One of 9 crystals that contain zinc is wanted whose effective electron mass is 0.133 mₑ within 0.007 mₑ. The effective electron mass comes from rSCAN runs in GPAW, one crystal per run. Before the property calculations, each structure was relaxed with PBEsol.

Previous calculations provide the band gap for each candidate, shown in the table.

| candidate | structure | band gap (eV) |
|---|---|---|
| ZnGa4CdO8 | F-43m | 2.58 |
| MgZnCd2Te4 | P3m1 | 1.52 |
| ZnAl4CdO8 | F-43m | 3.86 |
| ZnCdTe2 | P-4m2 | 1.41 |
| MgZnCd2Te4 | Pmm2 | 1.72 |
| MgZnO2 | R-3m | 3.36 |
| Zn4Te3S | P-43m | 1.53 |
| ZnIn4CdO8 | F-43m | 1.67 |
| Zn3SeS2 | P3m1 | 2.15 |

Among crystals that contain zinc, a larger band gap has mostly gone with a larger effective electron mass in earlier results, and the search uses this.

We start with Zn4Te3S and obtain 0.257 mₑ.

The value exceeds the target, so the next candidate has a smaller band gap. ZnCdTe2, at 1.41 eV, gives 0.103 mₑ.

Below the target. Next is MgZnCd2Te4 (P3m1), whose band gap is larger at 1.52 eV, with a result of 0.137 mₑ.

This crystal matches the target value 0.133 mₑ, so the search stops after three runs.